The mean nearest-neighbour distance of TiSiC2 (P3m1) as the biaxial strain in the (0001) plane is varied

At which biaxial strain in the (0001) plane does the mean nearest-neighbour distance of TiSiC2 (P3m1) come to 1.9050 Å, within 0.0008 Å? We answered this with MACE-MPA-0+D3(BJ) calculations in MACE 0.3.16. Only -0.75, 0, +0.75 and +1.5 % are available as settings for the runs.

The run at 0 % gives 1.8937 Å. It is known that stretching a crystal usually moves its atoms apart. The result so far was too low, so the next setting was +1.5 %. This gave 1.9053 Å. This is within the tolerance, and the search ends.